Finding the strain along [0001] under uniaxial stress that gives LaAl2Ge2 (P-3m1) a chosen volume per atom

The question is at which strain along [0001] under uniaxial stress the volume per atom of LaAl2Ge2 (P-3m1) reaches 22.046 Å³, within 0.010 Å³. Calculations with AM05 in Quantum ESPRESSO 7.5 answer it. The calculations cover only the settings -2, -1, 0, +1 and +2 %.

At 0 %, the first run gives 21.975 Å³. The result so far is too low. Since stretching a crystal usually gives it more volume, the next setting is +1 %. It gives 22.040 Å³. That is within the tolerance, so no further run is needed.